A search of crystals that contain indium for a specified elastic constant C12

We sought, among 12 crystals that contain indium, a crystal with an elastic constant C12 of 114.1 GPa to within 5.0 GPa. Candidates were calculated one after another with r2SCAN using the unnamed plane-wave code. As a starting point, the table below lists the formation energy of each candidate as obtained in earlier calculations.

| candidate | structure | formation energy (eV/atom) |
|---|---|---|
| Al2InSbAs2 | P3m1 | -0.38 |
| CuInS2 | P-4m2 | -0.66 |
| In4GeSb2Se | I-42m | -0.27 |
| ScAlIn2N4 | P-42m | -0.86 |
| GaInO3 | R-3 | -1.93 |
| YIn3N4 | Pm-3m | -0.41 |
| In4SbAs2P | P3m1 | -0.31 |
| AlInAu2O4 | R-3m | -1.53 |
| InPd3 | I4/mmm | -0.50 |
| BaInBO3F2 | P-62c | -2.93 |
| YAlGaInO6 | R3 | -2.73 |
| ScAl2InN4 | P3m1 | -1.20 |

Earlier results establish a tendency within crystals that contain indium: those with a higher formation energy mostly have a lower elastic constant C12. The candidates were chosen with this in mind.

The first candidate, ScAlIn2N4, gives an elastic constant C12 of 132.8 GPa. Since the result is too high, InPd3, whose formation energy is higher at -0.50 eV/atom, was calculated next, giving 121.3 GPa. Linear estimation from the two most recent results points to a formation energy of about -0.27 eV/atom. Among the remaining crystals, In4GeSb2Se, with -0.27 eV/atom, is closest and gave 36.1 GPa. A straight line through the two most recent results meets the target at a formation energy near -0.48 eV/atom. The nearest remaining candidate, YIn3N4 with -0.41 eV/atom, gives 116.0 GPa. With the tolerance met, this crystal is identified as the one sought.